This search varies the strain along [001] under uniaxial stress for TaV2 (cubic Laves) until its volume per atom comes within 0.01 Å³ of 15.08 Å³. Each run uses MACE-MPA-0 in MACE. Runs are possible only at -1, 0, +1 and +2 %.

We start at 0 % and get 15.14 Å³. Because stretching a crystal usually gives it more volume, a value that is too high calls for a step toward -1 %. That run yields 15.08 Å³. This lies within the tolerance, so the search ends after two runs.